The question is at which biaxial strain in the (001) plane the maximum zone-centre phonon frequency without LO shift of WB4 (Immm) reaches 875.22 cm⁻¹, within 0.60 cm⁻¹. Calculations with PBEsol in the unnamed plane-wave code answer it. Values can be obtained at -1.5, -0.75, 0, +0.75 and +1.5 %, but not in between.

The first run, at -0.75 %, gives 870.59 cm⁻¹.

This lies below the target. To find the direction, a second run is made at +0.75 %. The result is 863.38 cm⁻¹.

A linear estimate from the last two runs puts the target near -1.71 %. The closest available setting is -1.5 %, which gives 875.51 cm⁻¹.

This lies close enough to the target of 875.22 cm⁻¹. The search stops after three runs.